Finding the strain along [0001] under uniaxial stress that gives Be3Cd3SeS5 (P3m1) a prescribed minimum direct gap

For Be3Cd3SeS5 (P3m1), the minimum direct gap depends on the strain along [0001] under uniaxial stress. The aim is to find the setting that gives 1.724 eV within a tolerance of 0.020 eV, and PBEsol calculations in VASP 6.6.1 are used for this. Calculations can be carried out at the following settings only: -1, 0, +1 and +2 %.

A first run is made at 0 %, and a value of 1.614 eV is obtained.

The value falls short of the target, but one run does not show which way to go. A further run at +1 % is made, and 1.507 eV is obtained.

A straight line through the last two runs reaches the target at about −1.0 %. The nearest available setting is −1 %, which gives 1.714 eV.

The required value, 1.724 eV, is reproduced within the tolerance, and the search is concluded.